Target: an elastic constant C13 of 138 GPa for AlInO3 (R3m), within 1 GPa. Setting varied: biaxial strain in the (0001) plane. Method: PBEsol in Quantum ESPRESSO. The data set covers -2.4, -1.2, 0, +1.2 and +2.4 % and no other settings.

First run: at 0 %, 132 GPa. This is too low. One run does not show which way to go, so a second run is made at +1.2 %. It gives 129 GPa. A straight line through the last two runs reaches the target at about −2.4 %. The nearest available setting is −2.4 %. It gives 138 GPa. This matches the target of 138 GPa within the tolerance. The search stops after three runs.

The table below lists all runs described above, in the order they were made.

| strain (%) | C13 (GPa) |
|---|---|
| 0 | 132 |
| 1.2 | 129 |
| −2.4 | 138 |